## Finding a target band gap among crystals that contain magnesium

Here we have 9 crystals that contain magnesium. We want one whose band gap is 2.773 eV, give or take 0.100 eV. The runs use B3LYP in Quantum ESPRESSO 7.5, one candidate at a time. We did not relax the structures again. They had been relaxed with PBEsol before.

The known values of the mean atomic mass are these:

```
candidate,mean atomic mass (u)
MgS (rock salt),28
LiMgP (half-Heusler),21
SrMg2N2 (P4mm),33
MgS (wurtzite),28
Mg2CdS3 (Cmc2_1),43
MgO (zinc blende),20
MgCd5S6 (P31m),65
MgO (rock salt),20
Mg5CdS6 (P31m),36
```

For crystals that contain magnesium, earlier results link mean atomic mass and band gap. Where the mean atomic mass is higher, the band gap is mostly smaller. This helps us pick candidates.

We begin with MgO (zinc blende) and obtain 5.648 eV.

Too high. We need a higher mean atomic mass, so we take Mg2CdS3 (43 u). It gives 4.110 eV.

Linear estimate puts the mean atomic mass at about 63 u, so MgCd5S6 (65 u) is next. It gives 2.831 eV.

It is within the tolerance, so the search ends with this crystal.